# Finding a crystal with a given band gap among crystals that contain aluminium

Using Quantum ESPRESSO with PBE+D3(BJ), we calculate the band gap of 12 crystals that contain aluminium one at a time, until one reaches 1.20 eV within 0.09 eV.

Below, each candidate is listed with its formation energy from earlier calculations.

```
candidate      structure  formation energy (eV/atom)
AlGa                Aem2                      0.0906
AlPS4               I222                     -0.6526
Al2GaBN4            Amm2                     -0.4900
Al3GaIn4Se4S4         Pm                     -0.6123
AlB3AsN3            P3m1                     -0.7627
AlCuCl4             Cmmm                     -1.1424
Al8Te2Se3S3         P3m1                     -0.6156
Al2O3                R3m                     -2.9598
Al3B3Sb2N4          Amm2                     -0.0962
NaAlTe2             Amm2                     -0.4332
AlB5As3N3             C2                     -0.1474
AlCuTe2             Amm2                     -0.0501
```

Earlier results for crystals that contain aluminium show that those with a higher formation energy mostly have a smaller band gap. This guides the choice of candidates. For NaAlTe2, the first candidate, the result is 0.00 eV. Since the result falls short, the next pick has a lower formation energy: AlCuCl4 at -1.1424 eV/atom, yielding 1.20 eV. With this result, the crystal that was looked for is found after two runs.